Screening crystals of space group C2/c for a target band gap

The target is a band gap of 0.410 eV, within 0.100 eV. There are 13 crystals of space group C2/c to choose from. Each is calculated in turn with PBEsol in CP2K. Relaxation of the structures was done earlier, with r2SCAN.

All candidates have a known mean atomic mass. The table gives these values.

```
candidate,mean atomic mass (u)
Hf2N2O,80
FeSbO2F2,41
YNbO4,41
SbO2,51
CuSi2SnO6,33
SiGe2,58
CaZnSi2O6,26
YSc2In2N5,48
YTaO4,56
PtP2,86
CdSi2SnO6,38
InCuW2O8,56
NaLiNb2O6,31
```

For crystals of space group C2/c, earlier results link the mean atomic mass and the band gap. A higher mean atomic mass mostly means a smaller band gap. The choice of candidates follows this rule. The first candidate is InCuW2O8. Its band gap comes out at 0.678 eV. This is too high, so the next candidate has a higher mean atomic mass: SiGe2, with 58 u. It gives 0.347 eV. The result is close enough to the target of 0.410 eV. This crystal is the answer, found after two runs.